The change in volume per atom of Ga2CO (P3m1) should come to -4.9 %, within 0.2 %. Calculations in SIESTA with PBEsol show at which pressure this happens. Runs are possible only at 2.5, 5, 7.5 and 10 GPa.

A run at 2.5 GPa opens the search with -1.9 %. The opening run takes an extreme setting. Its value comes out too high, so only the settings on one side stay in play. Next is 5 GPa, which gives -3.5 %.

The linear estimate from the last two runs is about 7.2 GPa. We run at 7.5 GPa, the closest available setting, and get -4.9 %. The value falls within the tolerance. No further run is needed.